For In3Ni2 (P-3m1), the question is which pressure gives a mean nearest-neighbour distance of 2.569 Å, within 0.004 Å. Calculations with PET-OMAD-S, run in UPET 0.3.1, are used to answer it. For this question, results exist at 0, 4, 8 and 16 GPa only.

A first calculation at 0 GPa yields 2.609 Å. Because pressure usually brings the atoms closer together, a result that is too high tells us which side to search on. The next run uses 8 GPa and gives 2.568 Å. Since this lies within the tolerance, the search is finished.